Question: which of 13 crystals of four elements reaches a volume per atom of 11.991 Å³, within 0.700 Å³? Candidates are taken one by one and calculated with r2SCAN in the unnamed code.

Each candidate's mean atomic mass is known beforehand:

```
candidate	structure	mean atomic mass (u)
Ga6SbAs2P3	C2	65.2
CsScMo2O8	P-3m1	41.5
KCuSbO3	Imm2	45.4
AlGa2InSb4	P3m1	96.0
Ti3VAl2N2	P3m1	34.6
CsNaOs4O12	I-4m2	61.6
Ta6AlGeC4	P-6m2	102.8
BaTi2PbO6	Fm-3m	53.6
ZrHfSi2O8	I-4m2	37.8
Ga3InSb3As	Amm2	95.5
InAgAu2Sb	P3m1	147.7
NaScZn4As4	P2/m	62.9
AlGaIn2N4	Cm	47.8
```

To choose among the candidates, we use what earlier results show for crystals of four elements: a higher mean atomic mass mostly comes with a larger volume per atom.

Candidate 1 is NaScZn4As4. The calculation gives 19.500 Å³. That is above the target, so the next candidate has a lower mean atomic mass: Ti3VAl2N2, at 34.6 u. It gives 12.656 Å³. The result is within the tolerance. This is the crystal we were searching for.